This section identifies a crystal among 13 crystals of space group R-3m whose minimum direct gap equals 1.78 eV within 0.06 eV. Each candidate is calculated in turn with rVV10 in the unnamed plane-wave code.

Earlier calculations give the following values of formation energy for the candidates.

| candidate | formation energy (eV/atom) |
|---|---|
| Sc2SnTe4 | −0.8790 |
| PbAs2Te2Se2 | −0.1855 |
| Sc2PbTe4 | −0.9035 |
| SnBiSbTe4 | −0.2144 |
| Bi2TeSe2 | −0.3002 |
| Sc2GeTe4 | −0.8314 |
| MgSc2Se4 | −1.3486 |
| GeSnSb4S8 | −0.3981 |
| PbAs2Te2O2 | −0.4445 |
| GeBi2Te4 | −0.1887 |
| PbI2 | −0.9909 |
| PbAs2Te2S2 | −0.2475 |
| GeSnSb4Te8 | −0.1463 |

The choice of candidates follows a trend seen in earlier results for crystals of space group R-3m. In these, a higher formation energy usually comes with a smaller minimum direct gap.

We start with Sc2PbTe4 and obtain a minimum direct gap of 0.96 eV.

Since the result is too low, the next candidate has a lower formation energy. MgSc2Se4 (−1.3486 eV/atom) gives 1.81 eV.

With this result inside the tolerance, the search identifies this crystal and concludes after two runs.